### Finding the strain along [001] under uniaxial stress that gives HfVMn (Imma) the density I want

The aim is to locate the strain along [001] under uniaxial stress for which the density of HfVMn (Imma) comes to 10.412 g/cm³ within 0.006 g/cm³, using PBE in GPAW. We can run the calculation at -2, -1, 0, +1 and +2 % and at no other setting.

Starting at 0 %, the calculation yields 10.356 g/cm³. Because stretching a crystal usually lowers its density, a result that is too low points toward −1 %. Running that setting gives 10.384 g/cm³. A linear estimate from the last two results points to roughly −2.0 %. Running at −2 %, the nearest setting to that, gives 10.411 g/cm³. That meets the target within the tolerance, so we can stop here.

The table below lists every run from the steps above, in the order they were carried out.

\begin{tabular}{lr}
\hline
strain (\%) & density (g/cm³) \\
\hline
0 & 10.356 \\
-1 & 10.384 \\
-2 & 10.411 \\
\hline
\end{tabular}